In this exercise we look for the pressure at which Ti3Nb2V2N7 (R3m) has a volume per atom of 9.347 Å³, within 0.030 Å³. The calculations are done with r2SCAN in VASP. In this exercise the calculations can be carried out only at the settings 0, 5, 10 and 20 GPa, so the answer must be chosen from among these values.

Starting at 0 GPa, we find 9.622 Å³. At this stage the value is too high. It is known that pressure lowers the volume per atom, and so the setting 5 GPa should bring the value closer to the target. The run gives 9.472 Å³. From a linear estimate through the last two runs, the target should lie near 9.2 GPa. The closest setting on offer is 10 GPa, which gives 9.336 Å³. Since this is close enough to the target of 9.347 Å³, no further runs are needed.